### Finding the strain along [11-20] under uniaxial stress that sets the effective hole mass of WMoTe2SeS (P3m1)

This search finds the strain along [11-20] under uniaxial stress for which the effective hole mass of WMoTe2SeS (P3m1) equals 1.056 mₑ within 0.007 mₑ. Calculations: rev-vdW-DF2, VASP 6.6.1. We can only run the calculations at -1.6, -0.8, 0, +0.8 and +1.6 %.

Starting at -1.6 % yields 1.167 mₑ. After a first run at the end of the range that came out too high, only one direction is left. 0 % gives 1.075 mₑ. The last step went the right way but not far enough. The next run, at +0.8 %, gives 1.056 mₑ. This is within the tolerance, so the search ends.